**Which of the crystals that contain nitrogen has the effective hole mass I want?**

Which of 15 crystals that contain nitrogen has an effective hole mass of 1.496 mₑ, within 0.050 mₑ? I calculated the effective hole mass with PBEsol in VASP, one candidate at a time.

For each candidate, the band gap is known from earlier calculations. Here are the values.

| candidate | band gap (eV) |
|---|---|
| YAlInN3 (I4mm) | 0.99 |
| ScGa3In2N6 (P3m1) | 0.67 |
| Al4GaN5 (R-3m) | 3.18 |
| ScAl2GaN4 (P4mm) | 0.65 |
| Al2GaN3 (C222) | 3.20 |
| Ge2N2O (Imm2) | 2.67 |
| Ta2NbN5 (Cmc2_1) | 0.92 |
| YAl3N4 (P3m1) | 2.29 |
| CaGe6N8 (Imm2) | 2.92 |
| Ca4ZnCdN4 (Cmmm) | 0.32 |
| NaLi3H8N4 (C2) | 2.62 |
| Rb2Ti2Ag2PN3 (Fmm2) | 0.45 |
| ScBiN2 (C2/m) | 0.32 |
| Al7BN8 (P3m1) | 4.04 |
| Y2Al3In3N8 (R-3m) | 1.39 |

Earlier results for crystals that contain nitrogen show that those with a larger band gap mostly have a larger effective hole mass, and I used this to guide my choice.

The search opens with Rb2Ti2Ag2PN3, whose effective hole mass turns out to be 0.964 mₑ. The result is below the target, so I picked Y2Al3In3N8, whose band gap is larger at 1.39 eV. It gives 0.731 mₑ. The result for Y2Al3In3N8 moved away from the target, against the rule of thumb, so the band gap is not all that counts. I carried on with the search. Falling short of the target, I turned to a crystal with a larger band gap, Ge2N2O at 2.67 eV. It gives 1.355 mₑ. The linear estimate from the last two results is a band gap of about 2.96 eV. CaGe6N8, with 2.92 eV, is nearest among those left and gives 1.478 mₑ. So this is the crystal the search was meant to find.